Using LDA in VASP 6.6.1, we calculate the mean nearest-neighbour distance of 16 crystals of space group P-4m2 one by one until one reaches 2.097 Å within 0.030 Å.

Each candidate comes with a known mean atomic mass, listed below.

```
candidate,mean atomic mass (u)
CuAgBr2,82.8
Ag2Au2PdSb,139.6
LaTaO4,64.0
Ga2FeMoGe2,72.8
Zr2HfWO8,56.1
HgCdSe2,117.7
Ga2SbP,73.0
CdHgS2,94.3
Si2GeC,35.2
TiTaO4,48.8
HgZnTe2,130.3
SiGe7,67.1
LuNbO4,55.3
MgZn2CdO4,41.4
Hf3TiO8,59.3
ZnBeSe2,58.1
```

The choice follows a trend in earlier results for crystals of space group P-4m2: a higher mean atomic mass usually comes with a larger mean nearest-neighbour distance. The search starts with HgCdSe2 and yields 2.616 Å. Since the value lies above the target, we choose a lower mean atomic mass and calculate LuNbO4 (55.3 u), which gives 2.070 Å. This crystal is the one the search looks for, so it ends here.